At which share of As replaced by Sb does the density of SnAs (rock salt) reach 6.79 g/cm³, within 0.01 g/cm³? Calculations with PBE in GPAW 26.7.0 answer this. Only the settings 0, 33.3, 66.7 and 100 % are available for calculation.

The search opens at 33.3 % with a result of 6.66 g/cm³.
That is too low, and one run does not show which way to go, so we try 66.7 %. It gives 6.73 g/cm³.
A linear estimate from the last two results points to about 95 %. We run the closest setting, 100 %, and get 6.79 g/cm³.
That is within the tolerance, so the search stops here.